# Picking out one of the crystals of space group R3m that contain carbon by its elastic constant C13

Which of 13 crystals of space group R3m that contain carbon has an elastic constant C13 of 97.8 GPa, within 5.0 GPa? To find out, we calculate the elastic constant C13 with PET-MAD-S 1.6 in UPET, one candidate at a time.

Earlier calculations already give the formation energy of each candidate, as listed in the following table.

| candidate | formation energy (eV/atom) |
|---|---|
| Si6GeC3 | 0.2897 |
| HfTi3As3C | -0.9082 |
| TiAlCN | -1.0263 |
| Ti2MoSi2C5 | -0.1268 |
| Si9C | 0.1878 |
| TiNbGeC | -0.7173 |
| AlInTeC | 0.1097 |
| HfNb4C2N3 | -1.1295 |
| HfMoSiC | -0.4719 |
| Hf2Mo2C3 | -0.4881 |
| ZrSi8SnC10 | -0.0926 |
| Si6SnC7 | -0.0933 |
| Ti4MoC2N3 | -1.3620 |

To choose among the candidates, we relied on a trend seen in earlier results for crystals of space group R3m that contain carbon: a higher formation energy mostly goes with a lower elastic constant C13.

We start with Si6GeC3. Its elastic constant C13 is 73.5 GPa. The result is below the target. Following the rule of thumb, we turn to a lower formation energy and try AlInTeC (0.1097 eV/atom), which gives 24.9 GPa. Against the rule of thumb, AlInTeC takes us further from the target. The formation energy is clearly not the whole story, but the search goes on. We need to bring the value up, so the next crystal should have a lower formation energy. We pick TiNbGeC (-0.7173 eV/atom) and get 99.8 GPa. This crystal fulfils the target of 97.8 GPa. It is the one we were looking for, found after three runs.